Calculations with PBE (Quantum ESPRESSO) were run on one candidate after the other to find which of 11 films that contain niobium has an ionisation energy of 7.621 eV, with a tolerance of 0.100 eV. Each candidate's mean nearest-neighbour distance has been obtained in earlier calculations. The values are summarised in the following table.

\begin{tabular}{lrrr}
\hline
candidate & crystal structure & film & mean nearest-neighbour distance (Å) \\
\hline
NbSi2BiO8(100) & I-4m2 & 6.9 Å & 1.73 \\
NbMnO4(100) & I-4m2 & 7.9 Å & 1.90 \\
TiNbO4(001) & P2\_1/c & 5.1 Å & 1.89 \\
NbSiC2(11-20) & R3m & 6.4 Å & 1.90 \\
NbBO4(110) & I4\_1/amd & 6.7 Å & 1.58 \\
Na2TaNbO6(11-20) & R-3 & 5.5 Å & 1.95 \\
Y2ScNbO7(010) & Cm & 4.8 Å & 1.95 \\
Nb3N5(001) & Cmcm & 10.3 Å & 1.95 \\
LuNbO4(001) & P2/c & 7.8 Å & 1.93 \\
LiNbO3(11-20) & R3c & 7.8 Å & 1.88 \\
Nb2AsP(010) & Pc & 14.5 Å & 2.53 \\
\hline
\end{tabular}

In earlier results for films that contain niobium, a larger mean nearest-neighbour distance usually came with a lower ionisation energy. Candidates were selected with this in mind.

For TiNbO4(001), the first candidate, the result is 4.392 eV.

Since the value is below the target, the next choice is NbSi2BiO8(100), whose mean nearest-neighbour distance is smaller at 1.73 Å. The result is 6.652 eV.

Next, NbBO4(110) is chosen, since its mean nearest-neighbour distance of 1.58 Å lies nearest to 1.66 Å, where a straight line through the last two results meets the target. It gives 7.842 eV.

Based on the results so far and the rule guiding the search, the sought crystal should have a mean nearest-neighbour distance between 1.58 Å and 1.73 Å. None of the untried candidates falls in this interval, so the search ended without a match after three runs. The closest result was that of NbBO4(110), at 7.842 eV.